At which strain along [001] under uniaxial stress does the volume per atom of Ge4TeSe2S (Pm) reach 24.6 Å³, within 0.1 Å³? Calculations with rev-vdW-DF2 in VASP answer this. The choice is limited to 0, +1.5, +3 and +4.5 %, since runs are possible only there.

The first run, at 0 %, gives 24.1 Å³.

The value so far is too low. Since stretching a crystal usually gives it more volume, the next setting is +3 %, which gives 24.6 Å³. That lies close enough to the target of 24.6 Å³, and the search stops here.